# Crystals that contain lanthanum: locating a crystal by its volume per atom

Which of these 14 crystals that contain lanthanum reaches a volume per atom of 35.606 Å³, to within 0.900 Å³? Candidates were calculated one by one, PBE in VASP.

Mean atomic mass is available for all candidates beforehand:

| candidate | structure | mean atomic mass (u) |
|---|---|---|
| La2MgCu | P4/mmm | 91.4 |
| La3PrCl4O4 | I4mm | 63.6 |
| LaBiS3 | P3m1 | 88.8 |
| LaAl3Ni | I4mm | 55.7 |
| LaAs | zinc blende | 106.9 |
| La5Ga15Co4Hg | I4mm | 87.1 |
| La2MoSbS2 | P-4m2 | 93.3 |
| LaGa2BiO6 | P4/mmm | 58.3 |
| La6LuNi3 | P6_3mc | 118.5 |
| LaNd | R-3m | 141.6 |
| La2Se2S | P-6m2 | 93.6 |
| La2YScO6 | P3m1 | 50.8 |
| LaNi6Si4 | P-6m2 | 54.9 |
| La3Ti2N3O4 | I-4m2 | 51.5 |

Earlier results for crystals that contain lanthanum show that those with a higher mean atomic mass mostly have a larger volume per atom. That guides the choice here. The calculated volume per atom of LaAl3Ni, the first candidate, is 19.433 Å³. Since the value is too low, a higher mean atomic mass is needed. LaAs, with 106.9 u, gives 39.440 Å³. Linear estimate from the last two points: mean atomic mass about 97.1 u. Nearest candidate left: La2Se2S at 93.6 u. Result: 35.112 Å³. That is close enough to 35.606 Å³ to be within the tolerance, so this crystal is the one sought.